The goal is a volume per atom of 22.42 Å³ for ZnSe (wurtzite), within 0.08 Å³. We vary the biaxial strain in the (0001) plane and calculate with Stillinger-Weber in LAMMPS 22 Jul 2025. Calculations are available only at -3, -1.5, 0, +1.5 and +3 %.

The search begins at 0 %, with a result of 22.77 Å³. The value so far is too high. Since stretching a crystal usually gives it more volume, the next run uses −3 %. It gives 21.97 Å³.

A straight line through the last two points meets the target near −1.3 %. We take −1.5 %, the nearest setting, which gives 22.37 Å³. It matches the target of 22.42 Å³ within the tolerance. No further runs are needed.

The following table gives every run in sequence.

| strain (%) | volume per atom (Å³) |
|---|---|
| 0 | 22.77 |
| −3 | 21.97 |
| −1.5 | 22.37 |